# Screening crystals of space group Cm for a set transverse speed of sound

Which of 10 crystals of space group Cm has a transverse speed of sound of 2.40 km/s, within 0.06 km/s? We calculate the transverse speed of sound of one candidate at a time with MACE-MPA-0 in MACE.

Earlier work has calculated the mean nearest-neighbour distance for all candidates. The table lists them.

```
candidate      mean nearest-neighbour distance (Å)
NbMo2Si5Ge                                   2.609
Sn4Se5S3                                     2.664
Al4SbAsP2                                    2.423
Zr3NbWMoN6                                   2.225
Li3AlGaInO6                                  2.012
AlGa2InSbAs3                                 2.526
Al3AsPN                                      2.116
Ga2In4SbAs2P3                                2.531
Zr2Hf3TiN6                                   2.223
TaNb2AlCo8                                   2.481
```

The search draws on a trend in earlier results for crystals of space group Cm. Those with a larger mean nearest-neighbour distance mostly show a lower transverse speed of sound. For Zr2Hf3TiN6, the first candidate, the calculation returns 3.63 km/s. Too high. We turn to Ga2In4SbAs2P3, whose mean nearest-neighbour distance is larger at 2.531 Å, and obtain 2.27 km/s. A linear estimate places the target at a mean nearest-neighbour distance of about 2.502 Å. The candidate nearest to that is TaNb2AlCo8, at 2.481 Å, and it gives 2.95 km/s. A straight line through the last two results puts the target at a mean nearest-neighbour distance of about 2.521 Å. Of the remaining candidates, AlGa2InSbAs3 comes nearest with 2.526 Å, and it gives 2.33 km/s. After four runs, the search ends without a match. The results so far and the rule that guides the search put the mean nearest-neighbour distance of the wanted crystal between 2.481 Å and 2.526 Å, yet none of the untried candidates falls in that range. The closest result belongs to AlGa2InSbAs3, at 2.33 km/s.